Goal: a volume per atom of 10.51 Å³ for LuYAl2O6 (R32), within 0.03 Å³, by adjusting the biaxial strain in the (0001) plane. All runs use PBE in VASP. Only the following settings can be used for a run: -2, -1, 0, +1 and +2 %.

Starting at 0 %, I get 10.20 Å³. The value so far is too low. Since stretching a crystal usually gives it more volume, I moved to +1 %, which gave 10.36 Å³. The straight line through the last two results crosses the target at about +1.9 %. At the nearest setting, +2 %, I get 10.52 Å³. The run at +2 % meets the target of 10.51 Å³ with 10.52 Å³, after three runs in total.